The thickness of a film with (001) faces required for a chosen density of states near the Fermi level in AlNi (P2_13)

The density of states near the Fermi level of AlNi (P2_13) depends on the thickness of a film with (001) faces. We seek the setting that gives 0.576 states/eV per atom, within 0.010 states/eV per atom, using calculations with PW91 in VASP 6.6.1. Calculations are available only at the following settings: 4.6, 6.9, 9.3 and 11.6 Å.

Starting at 9.3 Å, we obtain 0.368 states/eV per atom.

Because the value is too low and its dependence on the setting is not yet known, a second run follows at 11.6 Å. It gives 0.340 states/eV per atom.

The last step went in the wrong direction, so the next run is made on the other side, at 6.9 Å. It gives 0.498 states/eV per atom.

We have moved the right way but have not yet gone far enough. A run at 4.6 Å gives 0.572 states/eV per atom.

The result is within the tolerance, so the target of 0.576 states/eV per atom is met and no further runs are needed.